For a set of 9 crystals of space group R-3m that contain yttrium, a candidate with a Fermi velocity of 3.40 ×10⁵ m/s, within 0.20 ×10⁵ m/s, was sought. The calculations were performed with VASP 6.6.1 and PBEsol, one candidate at a time. The following table lists the candidates together with their mean nearest-neighbour distance, taken from earlier calculations.

| candidate | mean nearest-neighbour distance (Å) |
|---|---|
| YZrN2 | 2.31 |
| YHfN2 | 2.29 |
| YHg | 3.10 |
| Y2BiSb | 3.08 |
| YZn | 2.99 |
| YNbC2 | 2.30 |
| LuY | 3.44 |
| YZr2 | 3.15 |
| YNb | 3.15 |

The choice of the next candidate was based on earlier results for crystals of space group R-3m that contain yttrium, according to which a larger mean nearest-neighbour distance is mostly accompanied by a lower Fermi velocity.

1. The search was started with YHfN2, giving 9.00 ×10⁵ m/s.
2. A crystal with a larger mean nearest-neighbour distance was required, since the result was too high. For LuY, with 3.44 Å, the calculation yielded 3.35 ×10⁵ m/s.

This crystal is therefore the one that was sought, and the search was ended.